At which thickness of a film with (110) faces does ZnSe (zinc blende) attain a minimum direct gap of 1.91 eV within 0.01 eV? I address this question with PBEsol in GPAW. Only the settings 6, 8, 10 and 12 Å could be computed, so the answer has to be chosen from among them.

I begin at 6 Å, where I find 1.96 eV. I began at an extreme of the setting range and obtained a value above the target. That left settings on one side only, and I continued with 8 Å, which yielded 1.91 eV. This matches the target of 1.91 eV within the tolerance, so I stopped the search after two runs.